Exercise: which of 11 crystals of space group I-4 has a band gap of 0.61 eV, within 0.10 eV? The band gap is calculated one candidate at a time with LDA in GPAW 26.7.0. For each candidate, the volume per atom from earlier calculations is:

```
candidate    volume per atom (Å³)
AlGaAg2Te4                  28.77
MgBeGe2P4                   19.16
AgAuHgSiSe4                 24.36
Hg2GeSe4                    25.08
LiAl2AgSe4                  22.73
AgAuHgSiTe4                 29.37
BPO4                        10.25
In4Sb2AsP                   29.27
AgAuHgSiS4                  21.04
LiIn2AgSe4                  25.53
HfSi5N8                     10.32
```

In earlier results for crystals of space group I-4, crystals with a larger volume per atom mostly have a smaller band gap. This rule, which applies to crystals of space group I-4, directs the search.

1. The first candidate is LiIn2AgSe4. Its band gap comes out as 0.73 eV.
2. This result is too high. A crystal with a larger volume per atom is tried next. That is AlGaAg2Te4, with a volume per atom of 28.77 Å³. It gives 0.66 eV.

This is the required crystal. The search took two runs.